We seek, among 9 crystals that contain nitrogen, one whose shear modulus is 155 GPa within 3 GPa, calculating the shear modulus of one candidate at a time with PET-MAD-S 1.6 in UPET. Volume per atom of the candidates, from earlier calculations:

| candidate | structure | volume per atom (Å³) |
|---|---|---|
| Ti3Al2RuN2 | P3m1 | 13.02 |
| Ga6PN5 | Cm | 12.62 |
| YSc4N5 | R-3m | 11.91 |
| ZrHf4N5 | I4/mmm | 11.73 |
| Ga5AsPN3 | Cm | 14.78 |
| AlGaIn4N6 | P3m1 | 13.96 |
| Ta2NbN3 | P-6m2 | 10.78 |
| YSc4InN6 | Cmmm | 12.15 |
| Ga2In2SbN3 | Pm | 16.43 |

Trend for crystals that contain nitrogen from earlier results: larger volume per atom, mostly lower shear modulus. The candidates are chosen accordingly. Starting with AlGaIn4N6, the shear modulus comes out as 68 GPa. The result falls short of the target. Next: Ta2NbN3, whose volume per atom is smaller (10.78 Å³). Result: 221 GPa. Linear estimate from the last two results: volume per atom about 12.15 Å³. Closest remaining candidate: YSc4InN6, at 12.15 Å³. Result: 136 GPa. Estimate (straight line, last two results): volume per atom of 11.84 Å³. Remaining candidate closest to it: YSc4N5, 11.91 Å³. Result: 154 GPa. The result matches the target 155 GPa, so this is the crystal looked for. The search stops after four runs.